## ScSb (rock salt): the pressure for a given bulk modulus

The question is which pressure brings the bulk modulus of ScSb (rock salt) to 85.10 GPa within 0.90 GPa. It is answered by runs with PET-OMAD-S in UPET 0.3.1. Results can be obtained at 0, 1.5, 3 and 4.5 GPa only.

The search starts at 0 GPa. The result is 67.99 GPa.

The first run used a setting at one end of the range. Its value was too low. Only settings on one side remain. The next run uses 1.5 GPa. It gives 76.88 GPa.

A linear estimate from the last two runs puts the target at about 2.9 GPa. The closest setting on offer is 3 GPa. It gives 83.04 GPa.

The result is still short of the target, though it moved the right way. The next run, at 4.5 GPa, gives 85.67 GPa.

This matches the target of 85.10 GPa within the tolerance. The search stops here.

Interpolation between the runs puts exactly 85.10 GPa at about 4.17 GPa.